To find which of 12 crystals that contain phosphorus had a formation energy of -0.14 eV/atom (tolerance 0.01 eV/atom), I calculated the formation energy candidate by candidate using VASP 6.6.1 with TPSS.

The mean atomic mass of each candidate was already known and is listed below.

```
candidate        structure  mean atomic mass (u)
GaInAsP               P3m1                 72.61
Al2Ga3InP6            P3m1                 46.98
TaNbP2              P4/mmm                 83.95
MgSnAsP         I2_12_12_1                 62.23
MgSnBiP         I2_12_12_1                 95.74
Al2InAsP2             P3m1                 50.94
AlGaIn4As3P3            Cm                 72.81
Ga3As2P               Imm2                 65.00
In6SbP5               P3m1                 80.46
InIrP         half-Heusler                112.67
In3As2P               Imm2                 87.55
MgSnSbP         I2_12_12_1                 73.94
```

For crystals that contain phosphorus, a higher mean atomic mass had mostly gone with a higher formation energy in earlier results. I chose candidates with that in mind.

I started with MgSnAsP, which gave -0.36 eV/atom. Since the value was too low, I went for In3As2P, with a higher mean atomic mass of 87.55 u. It came out at -0.20 eV/atom. The last two points, on a straight line, pointed to a mean atomic mass of about 97.05 u. Among the remaining crystals, MgSnBiP with 95.74 u was closest. It gave -0.14 eV/atom. That matched the target of -0.14 eV/atom within the tolerance, which made this crystal the answer.